We determine the pressure at which the mean nearest-neighbour distance of ReWS4 (P-6m2) reaches 2.3979 Å within 0.0006 Å, using rev-vdW-DF2 calculations in VASP 6.6.1. Calculations are available only at the following settings: 0, 1.5, 3, 4.5 and 6 GPa.

The first run, at 0 GPa, gives 2.4109 Å. The current value is too high. Since pressure usually brings the atoms closer together, the next run uses 3 GPa and gives 2.4047 Å. Taking the last two results as linear gives about 6.3 GPa for the target. The nearest available setting is 6 GPa, with 2.3979 Å. As this is within tolerance of the target value, no further runs are needed.